## Exercise: adjusting the share of Ca replaced by Li to set the volume per atom of Ca (fcc)

The task is to find the share of Ca replaced by Li at which Ca (fcc) has a volume per atom of 40.7 Å³, within 1.0 Å³. The calculations are carried out with PBEsol in VASP 6.6.1. The runs are restricted to 0, 25, 50, 75 and 100 %, and no other settings can be used.

At 100 %, the first calculation gives 20.1 Å³.

At the extreme setting the value is too low. With no setting further out to try, the search has to continue on the opposite side, and 50 % is the next candidate. Its result is 30.5 Å³.

From a straight line through the two most recent points, the target lies near 1 %. At 0 %, the nearest available setting, the result is 40.6 Å³.

This is within the tolerance, so the search stops here.

The table below lists every run described above, in the order in which they were carried out.

| share replaced (%) | volume per atom (Å³) |
|---|---|
| 100 | 20.1 |
| 50 | 30.5 |
| 0 | 40.6 |